# Searching crystals that contain indium for a wanted band gap

Among 10 crystals that contain indium, which one reaches a band gap of 1.8 eV within 0.1 eV? The band gap is calculated for a single candidate at a time, using G0W0@r2SCAN in VASP 6.6.1. We took the crystal structures as relaxed beforehand with r2SCAN. For every candidate we already know the mean atomic mass, given in the following table.

```
candidate      structure  mean atomic mass (u)
Sc2In2BN5            R3m                    40
YSc2In2N5           R-3m                    48
InCuSeS               Cc                    72
InAgS2             I-42d                    72
Sc2AlIn2N5           R3m                    42
Sc2GaIn2N5           R3m                    46
InP             P4_2/mnm                    73
HfInAu      half-Heusler                   163
AlIn2AsP2             Cm                    66
In2O3               C2/m                    56
```

Earlier results for crystals that contain indium show that those with a higher mean atomic mass mostly have a smaller band gap, and we use this to guide the choice.

For the first candidate, InCuSeS, the calculation gives 0.3 eV. The value is too low. Sc2In2BN5 has a lower mean atomic mass, namely 40 u, so it comes next, giving 1.7 eV. With 1.7 eV, Sc2In2BN5 meets the target of 1.8 eV, and the search ends after two runs.